One by one, 9 chlorine-doped crystals are calculated with r2SCAN in VASP, with the goal of finding a substitution energy of 3.2 eV within 0.1 eV. The distance to the site's neighbours of every candidate is already known from earlier calculations and is collected below.

| candidate | crystal structure | defect | mean distance to neighbours (Å) |
|---|---|---|---|
| Sr3AlO | Pm-3m | Cl-doped, cell of 40 atoms | 2.85 |
| RuS2 | Pa-3 | Cl-doped, cell of 24 atoms | 2.46 |
| Ca3PbO | Pm-3m | Cl-doped, cell of 35 atoms | 2.68 |
| Cd2HgTeS2 | P3m1 | Cl-doped, cell of 24 atoms | 2.96 |
| CoSbS | P2_13 | Cl-doped, cell of 24 atoms | 2.48 |
| Cd3Hg3Se4S2 | P3m1 | Cl-doped, cell of 36 atoms | 2.93 |
| Cd4TeSeS2 | Pmm2 | Cl-doped, cell of 32 atoms | 2.80 |
| BaWO4 | I4_1/a | Cl-doped, cell of 24 atoms | 2.42 |
| YScO3 | R32 | Cl-doped, cell of 30 atoms | 2.64 |

Earlier results for chlorine-doped crystals show that those with a larger distance to the site's neighbours mostly have a lower substitution energy. This trend guides the choice among the candidates.

The search starts with Cl-doped Cd4TeSeS2, whose substitution energy is found to be 0.5 eV. Since the value is too low, we move to a crystal with a smaller distance to the site's neighbours, namely Cl-doped CoSbS at 2.48 Å. Its result is 1.0 eV. Being below the target, this result leads us to Cl-doped BaWO4, which has a smaller distance to the site's neighbours of 2.42 Å. The calculation returns 3.2 eV. That crystal meets the target within the tolerance, so the search concludes here, having taken three runs.